To find the biaxial strain in the (001) plane that gives ScFeAu2O4 (C2/m) a density of 8.738 g/cm³ within 0.010 g/cm³, I ran PBE calculations in VASP 6.6.1. Settings other than -1, -0.5, 0, +0.5 and +1 % cannot be run.

I started at 0 %, which gives 8.618 g/cm³. The value so far is too low. Since stretching a crystal usually lowers its density, the next run was -1 %, which gave 8.741 g/cm³.

That is within the tolerance of the target, so the search ends here. Between the runs, interpolation gives 8.738 g/cm³ at about -0.976 %.